The goal is to find which of 11 crystals that contain silver has a formation energy of −0.707 eV/atom, within 0.050 eV/atom. The formation energy is calculated with HSE06 in VASP, one candidate at a time.

We begin with known values. The following table gives the volume per atom of each candidate from earlier calculations.

```
candidate    structure  volume per atom (Å³)
AlGa3Ag4S8          C2                  21.6
YAgO2         P6_3/mmc                  16.5
AlGaAg2O4        P-6m2                  11.6
AlGaAg2O4        P-3m1                  11.6
CdAg2SiTe4       I-42m                  31.6
ZnAgSbO4           I-4                  17.0
Sr2AgAuO4         C2/m                  15.7
ZnCuAgSnSe4         C2                  25.0
In2Ag2Te3Se         C2                  32.6
MgAg2SnTe4        Ama2                  33.7
AlAgTe2           P3m1                  26.9
```

The choice of candidate follows earlier results. For crystals that contain silver, the volume per atom and the formation energy mostly rise together. First, MgAg2SnTe4 is calculated. The result is −0.429 eV/atom. This is too high. The next choice is CdAg2SiTe4, which has a smaller volume per atom of 31.6 Å³. Its result is −0.280 eV/atom. With CdAg2SiTe4, the search moved in the wrong direction. This goes against the rule of thumb. Other things besides the volume per atom must matter. The next step follows. Since the value is too high, the search moves to a smaller volume per atom. The next candidate is AlAgTe2, with 26.9 Å³. It gives −0.356 eV/atom. Since the value is too high, the search moves to a smaller volume per atom. The next candidate is AlGa3Ag4S8, with 21.6 Å³. It gives −0.694 eV/atom. The result lies within the tolerance. This crystal is the answer, found after four runs.